The minimum direct gap of HfSnO4 (P-42_1m) was calculated with GPAW at the HSE06@PBE level for several values of the strain along [110] under uniaxial stress, until a value of 4.35 eV was reached within 0.02 eV. The structures used here were obtained from a preceding relaxation with r2SCAN. The search is limited to the values -3, -1.5, 0, +1.5 and +3 %, at which calculations can be performed.

The search was started at 0 %, where 4.42 eV was found.

A second run at +3 % was made to determine the direction, since the first value was too high. It yielded 4.25 eV.

The target is reached at about +1.2 % according to a straight line through the last two results. At +1.5 %, the closest available setting, 4.34 eV was found.

The target of 4.35 eV is thus met within the tolerance, and the search was concluded after three runs.

The runs described above are summarized below in chronological order.

```
strain (%)	minimum direct gap (eV)
0	4.42
3	4.25
1.5	4.34
```